Which of 8 crystals of space group P-3m1 that contain bismuth has a Debye temperature of 176.96 K, within 3.00 K? Candidates are calculated one by one with PBEsol in VASP.

Earlier calculations supply volume per atom for all candidates, listed below.

| candidate | volume per atom (Å³) |
|---|---|
| Sr2CaBi2 | 37.497 |
| GaAg2BiO4 | 14.582 |
| GaCu2BiO4 | 13.649 |
| CsMo2BiO8 | 21.785 |
| GaAu2BiO4 | 14.447 |
| Ca3Bi2 | 33.783 |
| Mg3Bi2 | 27.547 |
| SrMg2Bi2 | 31.348 |

Among crystals of space group P-3m1 that contain bismuth, earlier results link a larger volume per atom to a lower Debye temperature in most cases. The search uses this to pick the next candidate.

Starting point GaAu2BiO4, result 225.18 K.

Result too high. Next candidate Mg3Bi2, volume per atom 27.547 Å³, larger than before. Result 178.90 K.

This crystal is the one the search was looking for.